# The mean nearest-neighbour distance of crystals that contain molybdenum: looking for a match

Here we ask which of 11 crystals that contain molybdenum comes within 0.030 Å of a mean nearest-neighbour distance of 2.115 Å. Calculations with LDA in GPAW are run for one candidate after another.

The following table gives the known mean atomic mass for every candidate.

```
candidate   structure  mean atomic mass (u)
TaMo3           Fm-3m                 117.2
WMoC2S2            Cm                  61.3
WMoSi4         P4/mmm                  65.4
Mo2B           I4/mcm                  67.6
Ti2NiMo       Heusler                  62.6
TiMoCN         P4/mmm                  42.5
Ti2VMoSi8      P4/mmm                  38.9
ZrTiMo2Si4       Pmm2                  55.4
HfMoN2         P4/mmm                  75.6
Ta3Mo5          Im-3m                 127.8
Li2MoGeO6         R-3                  27.8
```

Earlier results show that, for crystals that contain molybdenum, the mean nearest-neighbour distance is mostly larger where the mean atomic mass is higher. This is the rule we use to pick candidates.

The search opens with Ta3Mo5, whose calculated mean nearest-neighbour distance is 2.733 Å.

That is too high, so next we take a crystal with a lower mean atomic mass: Mo2B, whose mean atomic mass is 67.6 u. It gives 2.346 Å.

Joining the last two results with a straight line points to a mean atomic mass of about 31.7 u. Among the remaining crystals, Li2MoGeO6 is closest with 27.8 u. It yields 1.894 Å.

A straight line through the last two results puts the target at a mean atomic mass of about 47.3 u. Of the candidates left, TiMoCN comes nearest (42.5 u), and it gives 2.115 Å.

This is the crystal we were looking for.